This search aims to identify, among 9 crystals that contain niobium, one whose formation energy equals -2.89 eV/atom within 0.10 eV/atom. The formation energy of each candidate is computed individually with r2SCAN in VASP. For each candidate, the mean nearest-neighbour distance has already been calculated. The values are as follows.

<table>
<tr><th>candidate</th><th>structure</th><th>mean nearest-neighbour distance (Å)</th></tr>
<tr><td>HfNb3O8</td><td>C2/m</td><td>2.039</td></tr>
<tr><td>TaNbSb2</td><td>Cm</td><td>2.791</td></tr>
<tr><td>Nb2Mo</td><td>I4/mmm</td><td>2.777</td></tr>
<tr><td>TiNbO4</td><td>Cmmm</td><td>1.987</td></tr>
<tr><td>HfTi4NbC6</td><td>P3m1</td><td>2.198</td></tr>
<tr><td>NbRu</td><td>R-3m</td><td>2.756</td></tr>
<tr><td>YMg2NbO6</td><td>Cc</td><td>1.961</td></tr>
<tr><td>Hf2TaNbC4</td><td>C2/m</td><td>2.257</td></tr>
<tr><td>HfTa2NbMo4</td><td>P4/mmm</td><td>2.796</td></tr>
</table>

Among crystals that contain niobium, earlier results indicate that a larger mean nearest-neighbour distance mostly goes with a higher formation energy. The search uses this as a guide. For YMg2NbO6, the first candidate, the result is -3.16 eV/atom. Since the value falls short of the target, the next candidate should have a larger mean nearest-neighbour distance. The calculation for HfNb3O8, whose mean nearest-neighbour distance is 2.039 Å, gives -3.02 eV/atom. On a linear estimate from the last two results, the target corresponds to a mean nearest-neighbour distance of about 2.111 Å. The nearest remaining candidate is HfTi4NbC6, with 2.198 Å. It gives -0.98 eV/atom. After three runs, the search ends without a crystal at the target of -2.89 eV/atom. The results obtained and the search rule place the expected mean nearest-neighbour distance between 2.039 Å and 2.198 Å, but no candidate that remains untested lies in that range. The nearest value was recorded for HfNb3O8, at -3.02 eV/atom.